# Finding the isotropic strain that gives Si (P6_3/mmc) a chosen shortest interatomic distance

Suppose we need the shortest interatomic distance of Si (P6_3/mmc) to be 2.417 Å, within 0.004 Å. We find the isotropic strain that achieves this by calculating with r2SCAN in the unnamed code at one setting after another. The available settings are -1.06, 0, +0.92 and +2.72 %. Any answer therefore has to be one of these values.

We begin at -1.06 % and obtain 2.328 Å. The result so far is too low. Since stretching the lattice lengthens the bonds, the next setting should lie on the side that corrects this, so we ran 0 %, which gave 2.353 Å. Assuming the result changes linearly through the last two runs, the target lies at about +2.71 %. Using the nearest possible setting, +2.72 %, we obtain 2.416 Å. This result meets the target within the tolerance, so we stopped the search at this point.